Screening crystals that contain nitrogen by formation energy

Target: formation energy of 0.51 eV/atom, tolerance 0.06 eV/atom, among 10 crystals that contain nitrogen. Formation energy is computed per candidate, using rev-vdW-DF2 in Quantum ESPRESSO 7.5.

The table lists the known mean atomic mass of each candidate.

```
candidate    structure  mean atomic mass (u)
ScGa2BN4         P-6m2                    31
Al2Ga3Sb2N3        R3m                    55
GaB3N4            C2/m                    20
ScB2N3        P6_3/mcm                    18
BN               P-6m2                    12
AuBIN             P3m1                    87
Al3Ga5N8          Pmm2                    34
GaB2N3            Amm2                    22
B3SbN4            C2/m                    26
Ga2InBN4         P-6m2                    40
```

Guide for the selection: in earlier results for crystals that contain nitrogen, mean atomic masses and formation energies mostly rise together. Starting with AuBIN, the formation energy comes out as 0.69 eV/atom. This is too high, so a crystal with a lower mean atomic mass comes next: Ga2InBN4, whose mean atomic mass is 40 u. It gives 0.48 eV/atom. That matches the target of 0.51 eV/atom, so this crystal is the answer. Search closed after two runs.